We want to find the share of Sn replaced by Ge at which the lattice parameter c of Sn4Se3S5 (Cm) reaches 6.822 Å, within 0.030 Å. To answer this, we run calculations with PBEsol in VASP 6.6.1. The calculations are possible at 0, 25, 50, 75 and 100 % and at no other setting.

The first run, at 0 %, gives 7.372 Å. I start at one end of the range, and the result is too high. This leaves settings on one side only. With 50 %, the value becomes 7.347 Å. Since the last step brings us closer without reaching the target, we go on to 100 %, which gives 6.812 Å. With 6.812 Å at 100 %, the search reaches its target. It needs three runs.